**Which biaxial strain in the (100) plane gives Ni2PtIrSi4 (Pm) the volume per atom we want**

Take Ni2PtIrSi4 (Pm). Which biaxial strain in the (100) plane gives it a volume per atom of 13.554 Å³, to within 0.040 Å³? We'll find out by running MACE-MPA-0 in MACE 0.3.16. We can't pick any setting we like. We can run at -2.4, -1.2, 0, +1.2 and +2.4 %, and only there.

At -2.4 %, the result is 13.204 Å³. That's our starting point. So far the value is too low. We know that stretching a crystal usually gives it more volume. So the next setting is -1.2 %. It gives 13.376 Å³. A linear estimate from the last two runs says about 0.0 %. Closest available is 0 %. It gives 13.563 Å³. This one is within the tolerance. So we are finished. It took three runs.